Sought is the one among 9 crystals that contain lithium whose band gap equals 3.19 eV within 0.20 eV. Each candidate is calculated in turn with r2SCAN using the unnamed plane-wave code.

The mean atomic mass, already known, is listed for each candidate below.

| candidate | structure | mean atomic mass (u) |
|---|---|---|
| LiMg2P2 | I4/mmm | 23.50 |
| LiGa2Ge | Heusler | 54.75 |
| Li6BrClO2 | P4/mmm | 18.90 |
| NaLi2Sc3N3Cl3 | Cm | 26.68 |
| LiGaSe2 | I-42d | 58.65 |
| Li9BiSb2 | Immm | 42.91 |
| LiLu | CsCl type | 90.95 |
| LiTi2BiO6 | P4/mmm | 40.76 |
| Li4SO | P4/mmm | 12.64 |

Among crystals that contain lithium, a higher mean atomic mass has mostly gone with a smaller band gap in earlier results, and the search uses this as a guide. Starting with LiMg2P2, the calculation gives 0.00 eV. This is too low, so a crystal with a lower mean atomic mass comes next: Li4SO, whose mean atomic mass is 12.64 u. It gives 3.28 eV. This is the crystal that was looked for, and the search ends here.